Which of 15 crystals of space group R-3m has a mean nearest-neighbour distance of 2.066 Å, within 0.050 Å? The mean nearest-neighbour distance is calculated with PBE in GPAW 26.7.0, one candidate at a time. Already known for all candidates is the mean atomic mass:

```
candidate   mean atomic mass (u)
ZrMoC2                        53
K2Sn2O3                       52
NaYSe2                        67
CaPbF4                        54
Rb4PdPtF12                    48
Mg2AsBr                       51
ScCuF4                        31
Zr2TiAl                       64
Nb2Co3Ag                      78
Li4NCl                        13
KBiO2                         70
TaNbGe2                      105
SnBi                         164
CsKF2                         53
InPb                         161
```

Among crystals of space group R-3m, those with a higher mean atomic mass have mostly had a larger mean nearest-neighbour distance in earlier results, and the choice of candidates follows this. The search starts with InPb, whose mean nearest-neighbour distance comes out as 3.461 Å. Too high. Next is ScCuF4, whose mean atomic mass is lower at 31 u, giving 2.147 Å. By a straight line through the last two results, the target lies at a mean atomic mass of about 23 u. Li4NCl (13 u) is nearest and yields 2.100 Å. The result is within the tolerance, and this crystal is the one sought.